# Screening crystals of space group Imm2 that contain arsenic for a given minimum direct gap

The task is to find, among 10 crystals of space group Imm2 that contain arsenic, one whose minimum direct gap is 1.421 eV to within 0.030 eV. Each candidate is calculated in turn with HSE06@PBE in GPAW 26.7.0. Keep in mind that the structures were not relaxed with the same method: the relaxation was done with PBE.

We do know one thing in advance: the mean atomic mass of each candidate, listed below.

```
candidate    mean atomic mass (u)
Al5AsP4                      33.4
Ga3As2P                      65.0
Al5As4P                      46.6
Ga5AsP4                      54.7
B3SbAs2                      50.7
Al2Ga3AsP4                   46.2
Al3Ga2As3P2                  50.7
Al2Ga3As5                    63.8
Al2GaAs2P                    50.8
In5AsP4                      77.3
```

We can use what is known about crystals of space group Imm2 that contain arsenic. In earlier results, those with a higher mean atomic mass mostly had a smaller minimum direct gap, and we choose the next candidate accordingly.

1. For B3SbAs2, our first candidate, the calculation gives 2.038 eV.
2. Too high. We therefore choose Ga3As2P, with a higher mean atomic mass of 65.0 u, and obtain 1.340 eV.
3. A linear estimate from the last two results points to a mean atomic mass near 63.3 u. The closest remaining candidate is Al2Ga3As5 (63.8 u), which gives 1.407 eV.

So this crystal fits the target within the tolerance, and we stop here.